To find the share of Al replaced by Ga that gives AlN (rock salt) a lattice parameter a of 4.1178 Å (within 0.0090 Å), I ran a series of PBEsol calculations in Quantum ESPRESSO 7.5. Only the following settings can be run: 0, 25, 50, 75 and 100 %.

A first run at 50 % comes out at 4.1428 Å. This is too high. One run does not show which direction to move in, so the second run is at 25 %, giving 4.0978 Å. The neighbouring settings 25 % and 50 % give results on either side of 4.1178 Å, but both miss the tolerance, and there is nothing in between to try. The better of the two is 25 %, with 4.0978 Å. Linear interpolation between them suggests the target would be reached at about 36 %.